Finding a crystal with a chosen maximum zone-centre phonon frequency without LO shift among crystals that contain zirconium

The task is to find, among 10 crystals that contain zirconium, a crystal whose maximum zone-centre phonon frequency without LO shift is 275 cm⁻¹ within 20 cm⁻¹. The calculations use SevenNet-l3i5 in SevenNet. They are done one candidate at a time. We already know the mean atomic mass of every candidate. It is listed below:

| candidate | mean atomic mass (u) |
|---|---|
| Ca2ZrTiO6 (P4/mcc) | 32 |
| Ba3Zr2HfO9 (Cmmm) | 61 |
| ZrZnP (P-62m) | 63 |
| ZrHf2TiSe8 (I-4) | 94 |
| ZrTa2NbN4 (Cmmm) | 75 |
| ScZr2CuO6 (I-42m) | 39 |
| LiZr2AlO6 (Pmm2) | 31 |
| Zr2HfGeS8 (P-42m) | 58 |
| Zr2Hf3C5 (Immm) | 78 |
| BaSrZrTiO6 (Pmm2) | 46 |

We know something from earlier results. In crystals that contain zirconium, the maximum zone-centre phonon frequency without LO shift is mostly lower when the mean atomic mass is higher. The search uses this.

1. First candidate: Ca2ZrTiO6, with a maximum zone-centre phonon frequency without LO shift of 871 cm⁻¹.
2. The result is too high. ZrHf2TiSe8 has a higher mean atomic mass, namely 94 u. It comes out at 262 cm⁻¹.

The target was 275 cm⁻¹. This crystal meets it, so the search stops here.